Which of 10 crystals that contain magnesium has a band gap of 2.767 eV, within 0.090 eV? To answer this, the band gap is computed with HSE06@PBE, using GPAW, for one candidate at a time. The crystal structures were relaxed beforehand with a different method, PBEsol. The table lists each candidate together with its mean atomic mass, which is already known.

| candidate | structure | mean atomic mass (u) |
|---|---|---|
| MgZn2In2O6 | R3m | 44 |
| MgZn3Se4 | I-42m | 67 |
| LiMgAgC2O6 | R3 | 24 |
| MgHgAs2O7 | C2 | 44 |
| Mg3Sb2 | Pn-3m | 63 |
| Mg2Zn2SiGeO8 | Cm | 29 |
| Li2MgZnAs2 | P-4m2 | 42 |
| Mg3Ag2Te4 | P-43m | 89 |
| MgZn5O6 | P3m1 | 37 |
| Mg3CdSe4 | Amm2 | 63 |

In earlier results for crystals that contain magnesium, those with a higher mean atomic mass mostly had a smaller band gap. The search relies on this trend when choosing candidates.

1. The search begins with LiMgAgC2O6, and the calculation gives 4.352 eV.
2. The result lies above the target, so the search turns to Mg3CdSe4, whose mean atomic mass of 63 u is higher. Its calculated value is 2.787 eV.

This crystal meets the target of 2.767 eV within the tolerance, and the search ends after two runs.